Suppose we want the band gap of Zn3SeS2 (P3m1) to be 2.143 eV, within 0.020 eV. At which biaxial strain in the (11-20) plane does this happen? We find out through calculations with GLLB-SC, run in GPAW. The geometry of each crystal was taken from a previous relaxation, which used PBE as its method. Only -2.4, -1.2, 0, +1.2 and +2.4 % are available as settings for the runs, and any answer must be chosen from among them.

We begin with a first run at 0 %, which gives 2.560 eV.

The value is above the target. Since one run does not show the direction, we try -2.4 % next and get 2.611 eV.

That change moved the value away from the target. We therefore turn around and try +1.2 %, which gives 2.353 eV.

The value moved toward the target without reaching it, so we take a further step to +2.4 %. The result is 2.136 eV.

This is close enough to 2.143 eV to count as a match, so no further runs are needed. In total we made four runs.